At which pressure does the band gap of ZnSnO3 (C2/m) reach 0.68 eV, within 0.01 eV? Calculations with PBE in VASP are used to find out. The available settings are limited to 0, 1.5, 3 and 6 GPa.

At 0 GPa, the first result is 0.63 eV. Run one used an extreme setting, and its value was too low. That leaves settings on one side only, and 1.5 GPa comes next, giving 0.68 eV. Close enough to 0.68 eV, so no further runs are needed.